The target was a volume per atom of 27.107 Å³, within 0.100 Å³, for PbS (rock salt), to be reached by choosing the share of S replaced by Se. The calculations were done with PBE in VASP. Runs were possible only at 0, 25, 50, 75 and 100 %.

The first run, at 50 %, gave 28.676 Å³.

Since the result was too high and a single run did not show the direction, 0 % was tried next. The value there was 27.169 Å³. That value was close enough to 27.107 Å³, and the search stopped there, having taken two runs.